### Which of the crystals of two elements has the wanted mean nearest-neighbour distance?

Here the question is which of 12 crystals of two elements reaches a mean nearest-neighbour distance of 2.558 Å, give or take 0.030 Å. The mean nearest-neighbour distance is computed for one candidate at a time, with PET-OMAD-S in UPET.

Each candidate is listed with its mean atomic mass, which is known beforehand.

```
candidate           mean atomic mass (u)
AlMo (Cmmm)                           61
Nb4C5 (I4/m)                          48
Ge3C (P-4m2)                          57
CsO2 (I4/mmm)                         55
Al2Te3 (R3)                           87
OsP4 (P2_1/c)                         63
InNi2 (P6_3/mmc)                      77
Sn3N4 (P6_3/m)                        59
ZnAu3 (Cu3Au type)                   164
NbMo (Imm2)                           94
NaGe3 (Cu3Au type)                    60
Cu3Rh (Cu3Au type)                    73
```

The choice is guided by earlier results for crystals of two elements, in which a higher mean atomic mass mostly goes with a larger mean nearest-neighbour distance.

We start with Sn3N4, which gives 2.031 Å.

Since the result is below the target, the next candidate should have a higher mean atomic mass. We choose NbMo (94 u), which gives 2.729 Å.

A linear estimate from the last two results places the target near a mean atomic mass of 85 u. The nearest remaining candidate is Al2Te3 (87 u), which yields 2.583 Å.

The result is within the tolerance, so this is the crystal we were looking for.